## Progress on matching a set maximum zone-centre phonon frequency without LO shift among crystals that contain arsenic

We set out to find which of 9 crystals that contain arsenic has a maximum zone-centre phonon frequency without LO shift of 179.5 cm⁻¹, within 20.0 cm⁻¹, calculating the maximum zone-centre phonon frequency without LO shift with LDA in SIESTA 5.4.2 for one candidate at a time.

As a starting point, the mean nearest-neighbour distance of each candidate, obtained in earlier calculations, is given in the table below.

```
candidate    structure  mean nearest-neighbour distance (Å)
Al2BiAs          P-4m2                               2.5514
NaLi5As2          P3m1                               2.5596
GaBAsN           P-6m2                               1.8903
TaAsI            P-6m2                               2.6926
Al2SbAs          P-4m2                               2.5230
Al3AsN2          I-4m2                               2.0073
Ga3InAs4         P-43m                               2.4779
AgSn2As2          R-3m                               2.7431
GaAs       zinc blende                               2.4411
```

Within crystals that contain arsenic, earlier results show the mean nearest-neighbour distance and the maximum zone-centre phonon frequency without LO shift moving in opposite directions for the most part, with a larger mean nearest-neighbour distance mostly meaning a lower maximum zone-centre phonon frequency without LO shift, and this informed the order of the search. Our starting point was Al2SbAs, for which the calculation gave 364.1 cm⁻¹. That was higher than wanted, so the search continued with AgSn2As2, which has a larger mean nearest-neighbour distance at 2.7431 Å. Its result was 166.6 cm⁻¹. With this result the sought crystal had been found, and no further candidates were examined.